For 15 crystals that contain yttrium I look for an effective electron mass of 0.23 mₑ, allowing 0.02 mₑ. The effective electron mass is calculated in VASP 6.6.1 with PBE, one candidate after another.

Earlier calculations give the following values of minimum direct gap for the candidates.

| candidate | structure | minimum direct gap (eV) |
|---|---|---|
| Y3Ga2N5 | R-3m | 0.923 |
| LuYAl2O6 | R3 | 5.274 |
| YAlO3 | P6_3/mmc | 3.890 |
| YScAlInO6 | R3 | 3.822 |
| YAl2BiO6 | R32 | 2.678 |
| K2NaYF6 | Fm-3m | 6.286 |
| Na3SrYSe4 | P-43m | 2.560 |
| YSc2In2N5 | C2/m | 1.508 |
| YAlIn2N4 | I-42m | 1.374 |
| YSc6GaN8 | C2/m | 0.315 |
| Y2Te2S | P-6m2 | 1.518 |
| LaYGa2O6 | P-3m1 | 2.737 |
| LuYIn2O6 | I-42m | 1.849 |
| YF3 | Pnma | 7.624 |
| YMgGaO4 | I4mm | 3.236 |

Among crystals that contain yttrium, a larger minimum direct gap has mostly gone with a larger effective electron mass in earlier results. I let this guide which candidate to try. I start with YScAlInO6 and obtain 0.44 mₑ. To bring the value down I take LuYIn2O6, whose minimum direct gap of 1.849 eV is smaller. It yields 0.30 mₑ. Drawing a straight line through the two latest results, I expect the target at a minimum direct gap of roughly 0.863 eV. Among those left, Y3Ga2N5, at 0.923 eV, is nearest, and I obtain 0.27 mₑ. Too high. I therefore pick YSc6GaN8, whose minimum direct gap is smaller at 0.315 eV, and obtain 0.24 mₑ. So this is the crystal the search was meant to find.